**Volume per atom of ThPt2Si2 (I4/mmm) as a function of biaxial strain in the (100) plane**

At which biaxial strain in the (100) plane does ThPt2Si2 (I4/mmm) reach a volume per atom of 17.05 Å³, within 0.03 Å³? This is determined by calculations with PET-MAD-S 1.6 in UPET. The permitted settings are -3.6, -2.4, -1.2 and 0 %. No other values can be requested.

At −1.2 %, the first calculation yields 17.42 Å³. Value so far: too high. Physically, stretching a crystal usually gives it more volume. The search therefore moves to −3.6 %, with the result 17.03 Å³. That lies within the tolerance, so no further runs are made.